# Looking through crystals of space group Amm2 for the right mean nearest-neighbour distance

In this example we search 11 crystals of space group Amm2 for one with a mean nearest-neighbour distance of 2.44 Å, within 0.02 Å. Each candidate's mean nearest-neighbour distance is calculated in turn with PBEsol in VASP 6.6.1. The table below lists the mean atomic mass of each candidate, which is already known.

```
candidate	mean atomic mass (u)
Ti5Ag3	70
Zr2HfVSe8	87
Si2Ge3Sn2C	65
Co5PtSi3	64
Ga3InAs3P	72
Mg2Pb4TeSe4S	113
CeZr3O8	45
AlIn3Sb2P2	85
FePtB2	68
BaSrTa2O6	68
KLaHf2O6	63
```

A helpful pattern from earlier results on crystals of space group Amm2 is that a higher mean atomic mass usually comes with a larger mean nearest-neighbour distance. We follow it when choosing.

We begin with Zr2HfVSe8, which gives a mean nearest-neighbour distance of 2.53 Å.

Since the value is too high, we look for a lower mean atomic mass. AlIn3Sb2P2 has 85 u, and its result is 2.56 Å.

For AlIn3Sb2P2, the result moved away from the target, not towards it. The mean atomic mass clearly does not tell the whole story, so the search goes on. We are above the target, so we go to Ga3InAs3P, whose mean atomic mass is lower at 72 u. This gives 2.45 Å.

The result is near enough to 2.44 Å, and this crystal is the one we wanted.